# A wanted formation energy among crystals that contain cadmium

The search is among 13 crystals that contain cadmium. The target is a formation energy of -0.33 eV/atom, within 0.04 eV/atom. Calculations are made singly, with r2SCAN in GPAW 26.7.0.

For each candidate, the mean atomic mass is known in advance. The values are as follows.

| candidate | structure | mean atomic mass (u) |
|---|---|---|
| CdSe | NiAs type | 96 |
| Cd2Ge2TeS3 | Pmmm | 74 |
| MgZn4CdO6 | P2/m | 41 |
| Cd2TeS | P4/mmm | 96 |
| ZnCd3S4 | Pm | 66 |
| Mg2ZnCdS4 | Cm | 44 |
| Cd6Te4SeS | P3 | 108 |
| CdCuSe2 | R3m | 83 |
| CdHg3Te3Se | Cm | 147 |
| Cd3SeS2 | R3 | 80 |
| Cd3Pb3Se4S2 | P4mm | 112 |
| Cd4Hg2TeSe5 | P3m1 | 114 |
| Cd4Hg2Se5S | P3m1 | 106 |

Among crystals that contain cadmium, a higher mean atomic mass has mostly been found together with a higher formation energy. The choice of candidates is guided by this.

1. First, CdSe is calculated. The result is -0.62 eV/atom.
2. The result is too low. A higher mean atomic mass is therefore sought. Cd4Hg2TeSe5 is chosen (114 u), and it gives -0.57 eV/atom.
3. The value is too low. The next candidate, CdHg3Te3Se, has a higher mean atomic mass (147 u). For it, -0.32 eV/atom is obtained.

This is the crystal that was looked for, and the search ends.